Here we search among 10 films with (100) faces for an electron affinity of 3.2 eV. A result within 0.1 eV counts as a match. We calculate the candidates one after another with LDA in Quantum ESPRESSO.

Before we begin, it helps to look at the band gap of each candidate. The values come from earlier calculations and are shown below.

| candidate | crystal structure | film | band gap (eV) |
|---|---|---|---|
| In3AsP2(100) | Imm2 | 4.2 Å | 1.547 |
| In3SbAsP(100) | Imm2 | 8.6 Å | 0.586 |
| Ga3SbAsP(100) | Imm2 | 10.1 Å | 0.358 |
| Pb5SeS4(100) | I4/mmm | 8.3 Å | 1.019 |
| Cd2SeS(100) | Pmn2_1 | 4.2 Å | 2.146 |
| Zn3Hg3Cl2F10(100) | – | 10 Å, Cl at the surface | 0.419 |
| SnO2(100) | I4_1/amd | 8.0 Å | 1.574 |
| LiAgS(100) | Cmcm | 6.8 Å | 1.958 |
| Sr2MgWO6(100) | I4/m | 5.5 Å | 2.739 |
| InHO2(100) | Pmn2_1 | 9.8 Å | 1.819 |

When we choose among the candidates, a pattern from earlier results helps. In films with (100) faces, those with a larger band gap mostly have a smaller electron affinity. We start with In3AsP2(100), whose electron affinity comes out as 3.9 eV. The result is above the target. Moving to a larger band gap leads to LiAgS(100), whose band gap is 1.958 eV. The calculation gives 3.2 eV. We can stop here: this crystal meets the target of 3.2 eV.